The runs below seek the biaxial strain in the (001) plane at which SrAg2Si2 (I4/mmm) has a volume per atom of 20.515 Å³, within 0.050 Å³. All of them were carried out with optB88-vdW in CP2K 2026.2. The settings available for runs are -2, -1, 0, +1 and +2 %, and each run uses exactly one of them.

The first run, at 0 %, gives 20.753 Å³. The value so far was too high, and since stretching a crystal usually gives it more volume, the search moved to -2 %, which gave 20.263 Å³. Drawing a straight line through the two most recent results puts the target at about -1.0 %. The closest setting that can be used is -1 %, which gives 20.512 Å³. This meets the target of 20.515 Å³ within the tolerance, and the search stopped after three runs in total.